Adjusting biaxial strain in the (0001) plane to reach a target strain normal to the plane in Ca5As3H (P6_3/mcm)

This search looks for the biaxial strain in the (0001) plane that brings the strain normal to the plane of Ca5As3H (P6_3/mcm) to 0.6 % within 0.1 %. All runs use PBE in GPAW. The available settings are -2, -1, +1 and +2 %, and runs at settings in between are not possible.

The first run, at +2 %, gives -1.2 %.

At present the value is too low. Physics tells us that a crystal that is stretched in a plane usually gets thinner across it, so -1 % comes next. Its result is 0.7 %. That is close enough to 0.6 %, and the search stops after two runs.